Using PBE in GPAW 26.7.0, we search for the strain along [11-20] under uniaxial stress at which the mean nearest-neighbour distance of SiGe (P-6m2) equals 2.4172 Å to within 0.0005 Å. In answering this, we are restricted to the settings at which a run can be made, namely -1.6, -0.8, 0, +0.8 and +1.6 %.

The search opens with a run at 0 %, which gives 2.4218 Å. To correct a value that is too high, we use the fact that stretching a crystal usually moves its atoms apart. It points to -0.8 % as the next setting, for which we find 2.4175 Å. That falls within the tolerance, so no further runs are needed, and the search is complete after two runs.